Selecting from crystals of space group P-4m2 by density

We search 12 crystals of space group P-4m2 for one with a density of 5.42 g/cm³ (to within 0.20 g/cm³), calculating candidates one by one with PET-OMat-S in UPET. The table below gives the known mean atomic mass of every candidate.

| candidate | mean atomic mass (u) |
|---|---|
| In6Sb5P | 110.72 |
| MgZnTe2 | 86.22 |
| InPtSn | 142.87 |
| TiPt2Mo5 | 114.72 |
| HfPbO4 | 74.95 |
| MoSiC2 | 37.01 |
| Zr2HfMoO8 | 48.74 |
| RbCrCuN2 | 45.80 |
| Zn2Co2Ru2SiGe | 68.94 |
| Zr2NiPdSn2 | 97.50 |
| La2NiCuSb4 | 110.89 |
| NiCuAg4Sn2 | 98.89 |

For crystals of space group P-4m2, earlier results suggest that the density is mostly higher where the mean atomic mass is higher, and the search follows this trend.

The first result, for InPtSn, is 10.38 g/cm³. The result is above the target. Next is HfPbO4, with a lower mean atomic mass of 74.95 u, giving 10.00 g/cm³. The value is above the target. The next candidate should have a lower mean atomic mass. MoSiC2 has 37.01 u, and it gives 5.24 g/cm³. That matches the target of 5.42 g/cm³, so this is the crystal sought.